For ZrSO (P4/nmm), we seek the biaxial strain in the (001) plane at which the volume per atom comes to 13.898 Å³ within 0.030 Å³, using PBE calculations in VASP. Calculations are available only at -1, 0, +1 and +2 %, so the answer must be chosen from these settings.

Starting at +1 % gives 14.063 Å³. It is known that stretching a crystal usually gives it more volume. The present value is too high, so the search moves to -1 % and obtains 13.724 Å³. From a linear estimate based on the last two runs, the target should lie near 0.0 %. The run at 0 %, the nearest available setting, gives 13.891 Å³. This agrees with the target of 13.898 Å³ within the tolerance, so the search ends after three runs.